We search 8 crystals that contain potassium for a minimum direct gap of 4.1 eV, within 0.2 eV, calculating one candidate at a time with G0W0@PBE in ABINIT. Before these calculations, the crystal structures had been relaxed with PBE. Below, the mean atomic mass is listed for each candidate. These values are already known.

| candidate | structure | mean atomic mass (u) |
|---|---|---|
| K2Ca2BiAs | P4mm | 73.71 |
| KTaO3 | cubic perovskite | 53.61 |
| KZnF3 | cubic perovskite | 32.29 |
| KLiHI | P4mm | 43.49 |
| RbKIBr | P4/mmm | 82.84 |
| KNaCl2 | P-3m1 | 33.25 |
| KNbO3 | Amm2 | 36.00 |
| KNO3 | R3m | 20.22 |

Among crystals that contain potassium, a higher mean atomic mass has mostly gone with a smaller minimum direct gap in earlier results, and the search uses this. First comes KNbO3, whose minimum direct gap is 4.5 eV. This is too high, so a crystal with a higher mean atomic mass is next: KTaO3, with 53.61 u. It gives 4.0 eV. Its value matches the target of 4.1 eV within the tolerance, so this is the crystal the search looked for.